Search over 13 crystals of space group P6_3/mmc for a maximum zone-centre phonon frequency without LO shift of 354.0 cm⁻¹, within 20.0 cm⁻¹. Method: PET-OMat-S. Program: UPET 0.3.1. One candidate per run. Known mean nearest-neighbour distance, taken from earlier calculations, per candidate:

```
candidate  mean nearest-neighbour distance (Å)
Cu3Pt2                                    2.51
TiMo2N3                                   2.16
NiSiGe                                    2.54
Cr2AlN                                    2.14
Li2MgPb                                   2.86
BaNiS3                                    2.49
Nb2InC                                    2.41
Li3Mg                                     3.04
TiNb2C                                    2.40
Hf4VN3                                    2.33
PrCdAu                                    3.01
Pd2Si                                     2.54
In                                        3.38
```

For crystals of space group P6_3/mmc, earlier results indicate that the maximum zone-centre phonon frequency without LO shift is mostly lower where the mean nearest-neighbour distance is larger. The search uses this to decide which candidate to try. Starting with PrCdAu gives a maximum zone-centre phonon frequency without LO shift of 139.8 cm⁻¹. This is too low. The next candidate is NiSiGe, whose mean nearest-neighbour distance is smaller, at 2.54 Å. It gives 285.0 cm⁻¹. A straight line through the last two results puts the target at a mean nearest-neighbour distance of about 2.32 Å. Of the candidates left, Hf4VN3 comes nearest, with 2.33 Å. It gives 516.4 cm⁻¹. By a straight line through the two latest results, the target lies near a mean nearest-neighbour distance of 2.48 Å. BaNiS3 is closest among the rest, at 2.49 Å, and gives 337.6 cm⁻¹. This is the one that was looked for, with the target of 354.0 cm⁻¹ met.